### Finding the biaxial strain in the (0001) plane at which Ga4TeSeS2 (P3m1) has a desired volume per atom

Using GPAW with PBE+D3(BJ), we searched for the biaxial strain in the (0001) plane that brought the volume per atom of Ga4TeSeS2 (P3m1) to 23.88 Å³, within a tolerance of 0.06 Å³. Only the settings -1.6, -0.8, 0, +0.8 and +1.6 % were available for the calculations.

A first calculation was performed at 0 % and yielded 24.42 Å³. The result was too high, so the next setting was taken on the side indicated by the relation that stretching a crystal usually gives it more volume. −1.6 % was then calculated, giving 23.86 Å³. The target of 23.88 Å³ was thus met within the tolerance, and no further runs were made.